The biaxial strain in the (001) plane at which ZnCu2GeSe4 (I-42m) reaches a target mean nearest-neighbour distance

The mean nearest-neighbour distance of ZnCu2GeSe4 (I-42m) is to be brought to 2.4149 Å, within 0.0010 Å, by adjusting the biaxial strain in the (001) plane. Each setting is calculated with PBE+D3(BJ) using CP2K. Calculations are available only at the following settings: -1.5, 0, +1.5 and +3 %.

A first calculation at -1.5 % gives 2.3997 Å. It is known that stretching a crystal usually moves its atoms apart. With the current value too low, the next run therefore uses 0 % and returns 2.4073 Å. Drawing a straight line through the last two results gives about +1.5 % for the target. The run is made at +1.5 %, the nearest available setting, and yields 2.4152 Å. This is within the tolerance, and the search ends after three runs.